Density of VWN2 (Amm2) as a function of strain along [001] under uniaxial stress

I ran PBEsol in GPAW 26.7.0 to find the strain along [001] under uniaxial stress at which VWN2 (Amm2) reaches a density of 11.58 g/cm³. The tolerance was 0.02 g/cm³. The settings available to me are -1.5, 0, +1.5 and +3 %, and nothing in between.

I started at +3 %. That gives 11.54 g/cm³. The current value is too low. The relevant fact here is that stretching a crystal usually lowers its density. Following it, the next setting is 0 %. That run gives 11.75 g/cm³.

The target is bracketed by 0 % and +3 %. A run at +1.5 %, between the two, gives 11.64 g/cm³. So there is no setting that works. 11.58 g/cm³ lies between what +1.5 % and +3 % give, and they are adjacent. Both results are outside the tolerance. Of the two, +3 % is closer at 11.54 g/cm³. A straight-line estimate gives about +2.4 % for the target.

Below are all the runs I just described, in the order they were made.

```
strain (%),density (g/cm³)
3,11.54
0,11.75
1.5,11.64
```